### Biaxial strain in the (010) plane needed for a target in-plane stress in TaVO5 (P2_1/m)

TaVO5 (P2_1/m): vary biaxial strain in the (010) plane until the in-plane stress is -5.0 GPa (tolerance 0.9 GPa). Calculated with r2SCAN using VASP. Runs are available only at -3, -1.5, +1.5 and +3 %.

At +3 %: 6.4 GPa.

+1.5 % was chosen next because more stretching needs more tensile stress and the value so far is too high. It gives 3.7 GPa.

Estimate by straight line: -3.3 %. Next run at -3 %: -10.9 GPa.

A line through the last two results gives about -1.2 %. Nearest setting is -1.5 %, result -4.6 GPa.

This is within the tolerance around the target of -5.0 GPa, so the search ends here after four runs.